For Al3NiRu (I4mm), we search for the biaxial strain in the (110) plane that brings the in-plane stress to 5.5 GPa, accepting any result within 0.6 GPa. All runs use PBE in VASP. Runs are available at -2, -1, +1 and +2 % and at no other settings.

At -1 %, the starting point, the calculation yields -3.4 GPa. The value obtained so far is too low. Since more stretching needs more tensile stress, the next run uses +2 %, which gives 5.6 GPa. With this result inside the tolerance, we stop after two runs.